### Selection from crystals that contain zinc by volume per atom

Which of 8 crystals that contain zinc has a volume per atom of 23.7 Å³, within 0.6 Å³? The volume per atom is calculated for one candidate at a time with HSE06 in the unnamed plane-wave code. Known values of mean atomic mass for the candidates:

```
candidate            mean atomic mass (u)
ZnGaN2 (P-4m2)                      40.78
ZnAlPS (R3m)                        38.85
Zn2InCuS4 (I-42m)                   54.67
Zn2SeS (P-4m2)                      60.45
MgZn2P2 (P-3m1)                     43.40
TiZn2GeO6 (R3)                      34.73
ZnCd2HgSe4 (Cm)                    100.83
Mg2Zn2HgSe5 (I-4m2)                 77.48
```

Among crystals that contain zinc, a higher mean atomic mass mostly goes with a larger volume per atom, according to earlier results. The search uses this. Run 1 is Zn2InCuS4. Its volume per atom is 20.7 Å³. Since the value is below the target, a candidate with a higher mean atomic mass follows: Zn2SeS, at 60.45 u. Result: 21.5 Å³. A straight line through the last two results puts the target at a mean atomic mass of about 76.34 u. Of the remaining candidates, Mg2Zn2HgSe5 comes nearest, with 77.48 u. It gives 25.6 Å³. Outcome: none. Interval for the mean atomic mass, from the results and the search rule: 60.45 u to 77.48 u. Untried candidates in that interval: none. Closest result: Mg2Zn2HgSe5, 25.6 Å³.